The task is to identify which of 8 crystals of space group P4_2/nmc has a mean nearest-neighbour distance of 2.65 Å, within 0.02 Å. The mean nearest-neighbour distance is calculated with PET-MAD-S 1.6+D3(BJ) in UPET 0.3.1, one candidate at a time.

The candidates are listed below together with their mean atomic mass, which is known beforehand.

```
candidate  mean atomic mass (u)
HgBr2                       120
GeS2                         46
PbS2                         90
ZrS2                         52
TiO2                         27
ZrO2                         41
HfO2                         70
SiS2                         31
```

Since earlier results for crystals of space group P4_2/nmc show a larger mean nearest-neighbour distance mostly where the mean atomic mass is higher, the candidates are chosen with this in view. The first candidate is TiO2, with a calculated mean nearest-neighbour distance of 1.88 Å. As the result falls short of the target, the next candidate should have a higher mean atomic mass. HgBr2, at 120 u, is chosen and yields 2.65 Å. Accordingly, this is the crystal sought, and the search is concluded.